This section identifies which of 8 crystals of space group Pa-3 has an elastic constant C11 of 138.1 GPa, within 10.0 GPa. The elastic constant C11 is calculated for one candidate at a time with MACE-MPA-0 in MACE. The volume per atom of every candidate is known from earlier calculations and is given in the following table.

```
candidate,volume per atom (Å³)
PtSe2,19.98
ZrS2O6,17.30
AlP,19.31
NbO2,11.24
AlN,10.11
AlAs,21.82
AlSb,27.78
SnP2,21.44
```

The choice of candidates rests on a trend seen in earlier results for crystals of space group Pa-3, where a larger volume per atom mostly comes with a lower elastic constant C11.

1. For the first candidate, NbO2, the calculation gives 346.7 GPa.
2. A result above the target calls for a crystal with a larger volume per atom. The next candidate, AlAs (21.82 Å³), gives 103.9 GPa.
3. Joining the two latest results by a straight line gives a volume per atom of roughly 20.33 Å³ for the target. Among those left, PtSe2 (19.98 Å³) is nearest, and its result is 144.3 GPa.

With its result inside the tolerance, this crystal is the one sought, and no further candidates are examined.